# Finding the biaxial strain in the (0001) plane that gives GaInN2 (R-3m) its target density

This part of the work searches over biaxial strain in the (0001) plane for GaInN2 (R-3m) until its density matches 8.159 g/cm³ to within 0.020 g/cm³, using PBE+D3 calculations in VASP 6.6.1. We can carry out the calculations at -3, -2, -1 and 0 %, and at no other settings.

The first run, at 0 %, gives 7.900 g/cm³.

Our current value is too low, and stretching a crystal usually lowers its density. That tells us which side to search, so the next setting was -1 %, giving 8.025 g/cm³.

Drawing a straight line through the last two results puts the target near -2.1 %. We ran the closest available setting, -2 %, and got 8.152 g/cm³.

This is close enough to the target of 8.159 g/cm³, and we stop after three runs.